**Searching among films with (11-20) faces for a crystal with a chosen ionisation energy**

Calculations at the r2SCAN level in the unnamed code are used here to find, one by one, which of 13 films with (11-20) faces has an ionisation energy of 4.2 eV, within 0.1 eV. All structures come from an earlier relaxation with PBEsol. Each candidate's band gap, taken from earlier calculations, appears in the following table.

\begin{tabular}{lrrr}
\hline
candidate & crystal structure & film & band gap (eV) \\
\hline
Zn4Se3S(11-20) & R3m & 5.9 Å & 2.45 \\
Ga4SbAsP2(11-20) & R3m & 6.0 Å & 0.41 \\
Zr2AuIrSn2(11-20) & R3m & 4.5 Å & 0.26 \\
Al2InAsP2(11-20) & P3m1 & 10.0 Å & 1.29 \\
Ga4InAs5(11-20) & R3m & 4.1 Å & 1.83 \\
SrZn2Sb2(11-20) & P-3m1 & 9.0 Å & 1.00 \\
AlAgS2(11-20) & P3m1 & 5.2 Å & 1.29 \\
GaInSb2(11-20) & P3m1 & 6.7 Å & 0.67 \\
AsP(11-20) & – & 9 Å, As at the surface & 0.31 \\
Pb3TeSeS(11-20) & P3m1 & 4.3 Å & 1.82 \\
Si2Ge3Sn(11-20) & P3m1 & 8.1 Å, H-capped & 1.41 \\
Ga3AlAs4(11-20) & R3m & 6.0 Å & 0.44 \\
MgZnO2(11-20) & P3m1 & 4.9 Å & 2.60 \\
\hline
\end{tabular}

In earlier results for films with (11-20) faces, band gap and ionisation energy mostly rise together: a larger band gap goes with a higher ionisation energy. This guides the choice.

A first calculation on Si2Ge3Sn(11-20) yields 4.7 eV.

Since the result is above the target, GaInSb2(11-20) is chosen next for its smaller band gap of 0.67 eV. Its result is 5.1 eV.

Contrary to the rule of thumb, the value for GaInSb2(11-20) lies further off, so band gap does not settle everything. The search goes on from here. Since the result is too high, AsP(11-20) is chosen next for its smaller band gap of 0.31 eV, and it gives 5.1 eV.

Too high. Next is Zr2AuIrSn2(11-20), whose band gap of 0.26 eV is smaller, with a result of 4.2 eV.

That matches 4.2 eV closely enough, so the search stops after four runs.